Finding a set longitudinal speed of sound among crystals that contain lanthanum

Among 12 crystals that contain lanthanum, which one has a longitudinal speed of sound of 5.0 km/s, within 0.1 km/s? SevenNet-0 calculations in SevenNet are run for one candidate at a time. Candidates and their known mean atomic mass:

| candidate | structure | mean atomic mass (u) |
|---|---|---|
| LaYCo4P4 | C2/m | 58.7 |
| LaHS | P4/nmm | 57.3 |
| La3Al2FeO9 | P4/mmm | 44.7 |
| LaLuGa2O6 | P4/mmm | 54.9 |
| LaScO3 | P2/m | 46.4 |
| La2BC3 | Amm2 | 54.1 |
| La2FeMoSi2 | P-4m2 | 81.0 |
| LaSmCl6 | P-6 | 62.7 |
| KLaZr2O6 | Pmm2 | 45.6 |
| LaNbSi2O8 | I-4m2 | 34.7 |
| CaLaTiAlO6 | F-43m | 35.0 |
| LaLuSc2O6 | P-3m1 | 50.0 |

For crystals that contain lanthanum, earlier results indicate that the longitudinal speed of sound is mostly lower where the mean atomic mass is higher. The search uses this to decide which candidate to try. Starting with La3Al2FeO9 gives a longitudinal speed of sound of 7.0 km/s. Too high, so the search moves to a higher mean atomic mass. LaSmCl6 has 62.7 u and gives 3.7 km/s. A straight line through the last two results puts the target at a mean atomic mass of about 55.6 u. Of the candidates left, LaLuGa2O6 comes nearest, with 54.9 u. It gives 5.6 km/s. Linear estimate: a mean atomic mass of about 57.4 u. Nearest remaining candidate: LaHS, with 57.3 u. Result: 5.0 km/s. That matches 5.0 km/s. Search done after four runs.